We search among 15 crystals that contain magnesium for one with a minimum direct gap of 1.4 eV within 0.1 eV, computing one candidate after the other with PBEsol in Quantum ESPRESSO. We take the crystal structures from an earlier relaxation with PBE.

The table below lists the known mean atomic mass of each candidate.

```json
[
  {"candidate": "Ca2Mg4Bi3Sb (Cm)", "mean atomic mass (u)": 93},
  {"candidate": "MgZn3Se2S2 (P3m1)", "mean atomic mass (u)": 55},
  {"candidate": "MgZnSn2O6 (R3)", "mean atomic mass (u)": 42},
  {"candidate": "Mg2TiO4 (Imma)", "mean atomic mass (u)": 23},
  {"candidate": "MgSiN2 (I-42d)", "mean atomic mass (u)": 20},
  {"candidate": "MgZn2TeS2 (Imm2)", "mean atomic mass (u)": 58},
  {"candidate": "Mg2Zn2Te3Se (Pmm2)", "mean atomic mass (u)": 80},
  {"candidate": "Mg3ZnTe3Se (R3m)", "mean atomic mass (u)": 75},
  {"candidate": "MgCdSn2O6 (R3)", "mean atomic mass (u)": 47},
  {"candidate": "Mg6Se5S (P3m1)", "mean atomic mass (u)": 48},
  {"candidate": "MgSc4ZnN4F4 (F-43m)", "mean atomic mass (u)": 29},
  {"candidate": "MgZnIn4O8 (F-43m)", "mean atomic mass (u)": 48},
  {"candidate": "Mg3Cd5Te8 (Pm)", "mean atomic mass (u)": 103},
  {"candidate": "MgO (zinc blende)", "mean atomic mass (u)": 20},
  {"candidate": "Mg3Zn3N4 (P2/m)", "mean atomic mass (u)": 33}
]
```

Among crystals that contain magnesium, a higher mean atomic mass mostly goes with a smaller minimum direct gap, according to earlier results. This guides our choice of candidates. The search begins with Mg2TiO4 and obtains 2.7 eV. Since the value is too high, we choose MgZn3Se2S2, with a higher mean atomic mass of 55 u, and obtain 1.5 eV. The result satisfies the target 1.4 eV, so the search ends here. It takes two runs.